Question: at which biaxial strain in the (001) plane does the mean nearest-neighbour distance of PdPt3Si2Ge2 (Pm) come to 2.4657 Å, within 0.0006 Å? I answer it with PBEsol calculations in the unnamed code. The available settings are 0, +1, +2 and +3 %, and nothing in between.

At 0 % the result is 2.4528 Å. So far the result is too low. I know that stretching a crystal usually moves its atoms apart. That points to +1 %, and there I got 2.4579 Å. Right way, too small a step. I try +2 %, which gives 2.4623 Å. A straight line through the last two runs reaches the target at about +2.8 %. The nearest setting available is +3 %, which gives 2.4655 Å. That meets the target of 2.4657 Å, and I end the search.